The target is a volume per atom of 20.9 Å³ (within 0.1 Å³) for GeSn2C (P-4m2). Calculations with PET-OMAD-S in UPET 0.3.1 locate the required pressure. We considered exclusively the values 0, 1.5, 3 and 6 GPa.

At 0 GPa, the initial calculation yields 21.6 Å³.

Because pressure lowers the volume per atom, a result that is too high points to 3 GPa as the next setting. This run gives 20.9 Å³. The result agrees with the target of 20.9 Å³ within the tolerance, and the search is complete.